## Finding the strain along [1-100] under uniaxial stress that gives ZnSiN2 (P3m1) its desired transverse strain

The aim here is to find the strain along [1-100] under uniaxial stress at which ZnSiN2 (P3m1) attains a transverse strain of 0.175 %, to within 0.040 %. The answer comes from calculations with PBEsol, run in Quantum ESPRESSO 7.5. Within this study, a crystal can be computed at -1.6, -0.8, +0.8 and +1.6 % only.

An initial run is made at -1.6 %, and it gives 0.409 %. It is well established that a crystal that is stretched in one direction usually shrinks across it. As the current result was too high, the setting +0.8 % was the sensible next choice, and it returned -0.198 %. Drawing a straight line through the last two points places the target near -0.67 %. The run is made at -0.8 %, the nearest possible setting, and returns 0.202 %. That is close enough to the target of 0.175 %, so the search stops after three runs.